Here I looked for the strain along [1-100] under uniaxial stress that gives Co5Cu (P-62m) a density of 9.01 g/cm³, allowing a deviation of 0.01 g/cm³. All runs used PET-OMat-S in UPET 0.3.1. Since the calculations can only be done at 0, +1.2, +2.4 and +3.6 %, the question really comes down to which of these settings gets closest.

A first run at 0 % gives 9.05 g/cm³.

The current result is too high, and stretching a crystal usually lowers its density. Putting those two together, the next setting to try was +1.2 %. It gave 9.00 g/cm³.

This result is within the tolerance, which ends the search.